Among 9 crystals of space group Immm, we are looking for one with a density of 4.96 g/cm³, within 0.05 g/cm³. We compute the density for one crystal after another, using rigid-ion Morse in LAMMPS.

For every candidate we already know the mean atomic mass, listed below.

```json
[
  {"candidate": "SiGeSn6O16", "mean atomic mass (u)": 44.5},
  {"candidate": "Ti3SiO8", "mean atomic mass (u)": 25.0},
  {"candidate": "Ti3SnO8", "mean atomic mass (u)": 32.5},
  {"candidate": "Ti2GeSnO8", "mean atomic mass (u)": 34.6},
  {"candidate": "BaSr4O5", "mean atomic mass (u)": 56.8},
  {"candidate": "Zr2GeSnO8", "mean atomic mass (u)": 41.8},
  {"candidate": "Zr3SiO8", "mean atomic mass (u)": 35.8},
  {"candidate": "Si3SnO8", "mean atomic mass (u)": 27.6},
  {"candidate": "Ti3GeO8", "mean atomic mass (u)": 28.7}
]
```

We can use a trend from earlier results: among crystals of space group Immm, the mean atomic mass and the density mostly rise together. So when the density should be higher, we pick a candidate whose mean atomic mass is higher.

First up is Ti3SiO8, with a density of 4.17 g/cm³. As the result falls short of the target, Zr3SiO8, with a higher mean atomic mass of 35.8 u, is calculated next and gives 5.07 g/cm³. A straight line through the last two results puts the target at a mean atomic mass of about 34.5 u. Of the crystals left, Ti2GeSnO8 comes closest with 34.6 u, and it gives 5.43 g/cm³. That went the wrong way: Ti2GeSnO8 took us away from the target. The mean atomic mass is only a rough guide. We are above the target. The next crystal, Si3SnO8, has a lower mean atomic mass (27.6 u) and gives 4.95 g/cm³. That matches the target of 4.96 g/cm³, and we can stop after four runs.